Setting the change in volume per atom of BP (wurtzite) by pressure

The change in volume per atom of BP (wurtzite) depends on the pressure. Target: -2.06 %, tolerance 0.30 %. Each run is a WC calculation in SIESTA. Results can be obtained only for 2.5, 5, 7.5 and 10 GPa.

We begin at 5 GPa and get -2.82 %. Too low, and one point cannot show the trend. Second run at 10 GPa: -5.31 %. A straight line through the last two runs reaches the target at about 3.5 GPa. The nearest available setting is 2.5 GPa. It gives -1.46 %. No setting meets the tolerance. The target -2.06 % lies between the results for 2.5 GPa and 5 GPa, two neighbouring settings. Neither is close enough. The nearest is 2.5 GPa, with -1.46 %. A straight line between the two results reaches the target at about 3.6 GPa.

All runs are listed below in the order they were made.

```
pressure (GPa)  change in volume (%)
5                              -2.82
10                             -5.31
2.5                            -1.46
```